Biaxial strain in the (100) plane required for a given density of AgInTe2 (P-42_1m)

Target: a density of 6.60 g/cm³ for AgInTe2 (P-42_1m), within 0.01 g/cm³. Variable: biaxial strain in the (100) plane. Method: MACE-MPA-0 in MACE 0.3.16. For this search, runs are limited to 0, +1.5, +3 and +4.5 %.

The search starts at 0 %, which gives 6.69 g/cm³. The current value is too high. Since stretching a crystal usually lowers its density, the next run moves to +1.5 %, which gives 6.60 g/cm³. That lies within the tolerance, so no further run is needed. Total: two runs.